We want to know at which biaxial strain in the (001) plane the density of HfTiSiC (Pmn2_1) comes to 7.634 g/cm³, allowing 0.040 g/cm³ either way. SCAN calculations in VASP 6.6.1 will tell us. The settings you can choose from are -2.4, -1.2, 0, +1.2 and +2.4 %, and nothing in between can be run.

At −2.4 %, the first calculation gives 8.212 g/cm³. The current value is too high. We know that stretching a crystal usually lowers its density. That points to −1.2 % as the next setting, and it gives 7.998 g/cm³. A linear estimate based on the last two runs points to about +0.8 %. We take the nearest available setting, +1.2 %, which gives 7.617 g/cm³. That is close enough to the target of 7.634 g/cm³, and we stop after three runs.